Which of 9 films with (110) faces has an electron affinity of 5.05 eV, within 0.07 eV? The electron affinity is calculated with rSCAN in GPAW, one candidate at a time. The crystal structures were relaxed beforehand with r2SCAN, a different method from the one used for the values here.

For each candidate, the band gap is already known from previous calculations:

```
candidate      crystal structure                     film  band gap (eV)
GaP(110)             zinc blende                    9.7 Å          1.282
Al3As2P(110)                   –   12 Å, P at the surface          1.360
Al3SbAs2(110)                  –  12 Å, Sb at the surface          0.719
Al3As2N(110)                   –   12 Å, N at the surface          0.219
NaLiSiH6(110)              F-43m                   10.0 Å          2.266
AgGaS2(110)                I-42d                   12.0 Å          2.038
HgSe(110)            zinc blende                    4.3 Å          1.394
AlAs(110)            zinc blende                    6.1 Å          0.593
SnC(110)             zinc blende          8.9 Å, H-capped          2.071
```

To choose among the candidates, we use what earlier results for films with (110) faces show: a larger band gap mostly comes with a smaller electron affinity.

First calculated is GaP(110), and the result is 4.38 eV. The value is too low. A smaller band gap should help, so AlAs(110) (0.593 eV) is next. Its result is 5.05 eV. The search ends with this crystal, after two runs.